Worked example: the thickness of a film with (010) faces at which GaInAsP (Cm) reaches a given ionisation energy

At what thickness of a film with (010) faces does the ionisation energy of GaInAsP (Cm) reach 5.29 eV, to within 0.01 eV? We answer this with calculations using PBE in VASP. It should be borne in mind that the computations are limited to 4.1, 6.2, 8.3 and 10.3 Å.

At 8.3 Å the calculation gives 5.08 eV. The value is below the target. One run alone does not show the direction to move in, so we try 4.1 Å next and obtain 5.29 eV. The target is reached at 4.1 Å, where the value is 5.29 eV, after two runs.